Choosing the biaxial strain in the (100) plane at which Si2Ge3 (R3m) attains a required density

For Si2Ge3 (R3m), which biaxial strain in the (100) plane gives a density of 4.091 g/cm³, within 0.010 g/cm³? We answer this with calculations in SevenNet, using SevenNet-l3i5. Calculations can be run only at the following settings: -1.5, 0, +1.5 and +3 %.

The first run, at -1.5 %, gives 4.165 g/cm³. The value so far is too high. Since stretching a crystal usually lowers its density, the next setting to try is +1.5 %, which gives 4.012 g/cm³. From the last two runs, a linear estimate places the target near 0.0 %. The run at 0 %, the nearest available, yields 4.088 g/cm³. This is within the tolerance of the target, and the search is complete.